Selecting among crystals of space group Pmn2_1 by density of states near the Fermi level

Among 9 crystals of space group Pmn2_1, we seek one whose density of states near the Fermi level is 0.239 states/eV per atom within 0.006 states/eV per atom, calculating candidates one by one with rev-vdW-DF2 in CP2K 2026.2. Values of the mean nearest-neighbour distance, known from earlier calculations, are given for each candidate in the table below.

```
candidate  mean nearest-neighbour distance (Å)
InPt2As                                  2.611
Pd2SiSn                                  2.559
PdPtSi2                                  2.445
Ag2SiSn                                  2.750
HgSiB2C                                  1.902
HgSnB2C                                  2.023
InPt2Sb                                  2.728
Pt2SiSn                                  2.567
InPt2Bi                                  2.802
```

For crystals of space group Pmn2_1, earlier results link a larger mean nearest-neighbour distance with a higher density of states near the Fermi level in most cases, which indicates where to look next.

The first candidate is InPt2Sb, with a density of states near the Fermi level of 0.331 states/eV per atom. With the result above the target, the search moves to a smaller mean nearest-neighbour distance and takes PdPtSi2 (2.445 Å), which gives 0.241 states/eV per atom. This is the crystal sought, and the search ends.